## Band gap of HfSeS (single layer) as a function of share of Se replaced by Te

Goal: find the share of Se replaced by Te at which the band gap of HfSeS (single layer) reaches 0.21 eV, within 0.02 eV. Calculations with PBE in GPAW are used to answer this. For the structures, a prior PBEsol relaxation was used. Only 0, 33.3, 50, 83.3 and 100 % are available as settings for the runs.

Run 1, at 33.3 %, comes out at 0.51 eV. Above target so far. To find out which way to go, the next run is at 0 % and gives 0.81 eV.

The last step moved away from the target, so the search turns to 83.3 % on the opposite side, with 0.27 eV. Drawing a straight line through the two latest results puts the target at about 93 %, so 100 % is used as the nearest available setting. Result: 0.22 eV. Close enough to 0.21 eV. Done after four runs.